# Crystals of space group Amm2 that contain oxygen: looking for a chosen density

Which of 11 crystals of space group Amm2 that contain oxygen has a density of 6.7 g/cm³, within 0.1 g/cm³? We calculate the density one candidate at a time with r2SCAN in VASP 6.6.1. We already have the mean atomic mass for all candidates, as listed below.

| candidate | mean atomic mass (u) |
|---|---|
| GeSiO3 | 29.74 |
| ScGe2BiO6 | 49.52 |
| KHf2FeO6 | 54.79 |
| WMoS3O | 65.33 |
| Zr3GeO8 | 39.52 |
| Ba2ScTaO6 | 59.66 |
| MgHf4ZnO10 | 60.23 |
| Ca8BiAs3O2 | 56.17 |
| Sr2NbBiO6 | 57.31 |
| SrCaTi2O6 | 31.94 |
| MgSiAs2O8 | 27.52 |

For crystals of space group Amm2 that contain oxygen, earlier calculations suggest that the mean atomic mass and the density tend to rise together: a higher mean atomic mass mostly means a higher density. That guides which candidate to try.

The search begins with Sr2NbBiO6. Its density is 4.1 g/cm³.

Too low a value calls for a higher mean atomic mass. The candidate WMoS3O, with 65.33 u, is calculated next and gives 6.6 g/cm³.

This is the crystal we were looking for, so the search stops here.